Search over strain along [11-20] under uniaxial stress for Ga2TeSe (P-6m2). Goal: volume per atom = 27.278 Å³ within 0.020 Å³. Runs: PBE+D3(BJ), GPAW. Runs are available only at -2.4, -1.6, -0.8 and 0 %.

Run 1, at -1.6 %: 27.034 Å³.
The result is too low, and stretching a crystal usually gives it more volume. That points to 0 %, which was run next and gives 27.282 Å³.
The result is close enough to 27.278 Å³. Search ends.